**Searching crystals of space group P-6m2 for a given elastic constant C33**

Target: an elastic constant C33 of 231.8 GPa, with a tolerance of 30.0 GPa, from a pool of 12 crystals of space group P-6m2. We calculate candidates one by one with PET-OMAD-S in UPET.

The table shows the mean nearest-neighbour distance of every candidate, taken from earlier calculations.

```
candidate   mean nearest-neighbour distance (Å)
ZrHfNb2N4                                  2.21
Zn3InAs2P                                  2.47
Zr2HfNbN4                                  2.23
KIn6Ag4                                    2.90
Ti3MoN4                                    2.12
Al3Rh                                      2.59
KSn2AsBr2                                  3.06
CsSr2AsI2                                  3.34
SiGe                                       2.39
Ta2VN3                                     2.15
La2AgPtGe2                                 2.78
Zr2HfN3                                    2.26
```

Among crystals of space group P-6m2, a larger mean nearest-neighbour distance has mostly gone with a lower elastic constant C33 in earlier results. That guides which candidate we try.

First up is Zr2HfN3, which gives 454.7 GPa. Too high, which points to a larger mean nearest-neighbour distance. Al3Rh, at 2.59 Å, gives 228.4 GPa. So this crystal is the one we were looking for.